Mg2C (antifluorite): finding the strain along [001] under uniaxial stress that gives a chosen volume per atom

This section determines the strain along [001] under uniaxial stress at which Mg2C (antifluorite) attains a volume per atom of 12.99 Å³, with a tolerance of 0.02 Å³. All runs use r2SCAN+D4 in VASP. Calculations can be run only at the settings -3.6, -2.4, -1.2 and 0 %.

At 0 %, the calculation yields 13.14 Å³. The current value is too high. Since stretching a crystal usually gives it more volume, the setting should move accordingly. The next run uses -2.4 %. Its value is 12.83 Å³. The last two runs define a straight line. It meets the target at roughly -1.2 %, so the next run is at -1.2 %. The value is 12.99 Å³. This meets the target of 12.99 Å³ within the tolerance. The search stops after three runs.